## A target mean nearest-neighbour distance among crystals of space group I-4m2

The target is a mean nearest-neighbour distance of 2.47 Å with a tolerance of 0.02 Å, among 8 crystals of space group I-4m2. Calculations use r2SCAN in VASP, one candidate at a time. Known values of mean atomic mass for all candidates:

| candidate | mean atomic mass (u) |
|---|---|
| SnAs2Se4 | 83.49 |
| SrMnCuAs2 | 71.19 |
| Ga2BAsP2 | 47.85 |
| Ga3As2P | 65.00 |
| HfSnS4 | 70.91 |
| KInF4 | 38.32 |
| In3Sb2P | 103.16 |
| Y2GeTe4 | 108.69 |

The choice follows a trend from earlier results for crystals of space group I-4m2: where the mean atomic mass is higher, the mean nearest-neighbour distance is mostly larger as well. In3Sb2P is calculated first and gives 2.72 Å. The last result is above the target, so SnAs2Se4 follows, whose mean atomic mass of 83.49 u is lower. It yields 2.69 Å. The value is too high. Moving to a lower mean atomic mass, we take HfSnS4, whose mean atomic mass is 70.91 u, and obtain 2.51 Å. The result lies above the target. A crystal with a lower mean atomic mass comes next, Ga3As2P (65.00 u), and gives 2.41 Å. The search is complete without a hit. Its guiding rule, applied to the results, places the mean atomic mass of the wanted crystal between 65.00 u and 70.91 u. All untried candidates fall outside this window. The closest value, 2.51 Å, was found for HfSnS4.